The aim is to find the strain along [010] under uniaxial stress at which TiNbSi2Ge2 (F222) has a volume per atom of 15.231 Å³, within 0.020 Å³. Each run is a PET-MAD-S 1.6 calculation in UPET. Calculations are limited to -2, -1, 0, +1 and +2 %.

The first run, at 0 %, gives 15.115 Å³. The current value is too low. Since stretching a crystal usually gives it more volume, the next run uses +1 %, which gives 15.226 Å³. That meets the target of 15.231 Å³. Search complete.